**Search over strain along [1-100] under uniaxial stress for a target Fermi velocity of WN (WC type)**

At which strain along [1-100] under uniaxial stress does the Fermi velocity of WN (WC type) reach 6.889 ×10⁵ m/s, within 0.010 ×10⁵ m/s? This is determined by calculations with PBE in the unnamed code. No settings other than 0, +1.2, +2.4 and +3.6 % can be run.

The first run is made at +2.4 %. Result: 6.815 ×10⁵ m/s. The value is below the target. A second run at 0 % is made to find the direction and gives 6.936 ×10⁵ m/s.

The last two runs, joined by a straight line, put the target near +0.9 %. At +1.2 %, the nearest available setting, 6.889 ×10⁵ m/s is obtained. The value is within the tolerance, and the search was stopped here, after three runs.